### Determination of the biaxial strain in the (001) plane giving a set minimum direct gap for Th2BrN2Cl (P2_1/m)

We seek the biaxial strain in the (001) plane that brings the minimum direct gap of Th2BrN2Cl (P2_1/m) to 3.25 eV, within 0.02 eV, using r2SCAN calculations in VASP 6.6.1. Only the settings -3, -1.5, 0, +1.5 and +3 % are available for calculation.

First result, at 0 %, is 3.16 eV. The result falls short of the target. To find the direction, a second run is made at +1.5 %, giving 3.21 eV. The linear estimate is about +2.7 %, and the nearest setting available is +3 %. It gives 3.25 eV. The result lies within the tolerance around the target 3.25 eV. The search stops after three runs.